Among 12 crystals that contain zinc, a crystal with a formation energy of -0.7473 eV/atom, within 0.0500 eV/atom, is sought. Candidates are calculated one after the other with MACE-MPA-0 in MACE.

The table below lists the known mean atomic mass of each candidate.

| candidate | structure | mean atomic mass (u) |
|---|---|---|
| Na4ZnCdS4 | I222 | 39.8 |
| ZnAs | Pbca | 70.2 |
| Sc2ZnGeO6 | P-6m2 | 32.4 |
| Zn4SiGeSn2O12 | R3 | 39.6 |
| Sr2ZnPd2 | C2/c | 90.7 |
| Zn2CdCuO4 | Pm | 46.3 |
| MgZn4S5 | I-4m2 | 44.6 |
| Mg2ZnHgO4 | Imm2 | 47.3 |
| Mg3ZnS4 | P-43m | 33.3 |
| Zn3CdTe2Se2 | P-4m2 | 90.2 |
| MgZnCd2S2O2 | Amm2 | 51.3 |
| MgZn2HgSe4 | Pmm2 | 83.9 |

In choosing candidates, use is made of earlier results for crystals that contain zinc, in which a higher formation energy was mostly found where the mean atomic mass was higher.

A first calculation was made for Zn3CdTe2Se2, giving -0.5673 eV/atom. Since the result was too high, MgZn2HgSe4 was chosen next for its lower mean atomic mass of 83.9 u. A value of -0.7141 eV/atom was obtained. Since this crystal meets the target, it is taken as the result of the search, which required two runs.